# Lattice thermal conductivity at 300 K of SrMg2N2 (P-3m1) as a function of strain along [11-20] under uniaxial stress

This section determines, by PET-MAD-S 1.6 calculations in UPET, the strain along [11-20] under uniaxial stress that brings the lattice thermal conductivity at 300 K of SrMg2N2 (P-3m1) to 9.78 W/(m K) within 0.05 W/(m K). The set of permitted settings is restricted to -1.6, -0.8, 0, +0.8 and +1.6 %.

The first run, at 0 %, gives 10.09 W/(m K). Too high. With one point the direction is undetermined, so the next run is at -0.8 %: 10.17 W/(m K). Because the last step increased the distance to the target, the next run is made on the other side, at +1.6 %. It yields 9.57 W/(m K). A straight line through the two most recent runs puts the target at roughly +0.76 %. The next run uses +0.8 %, the closest possible setting, and yields 9.77 W/(m K). The result lies within the tolerance, so the search ends here.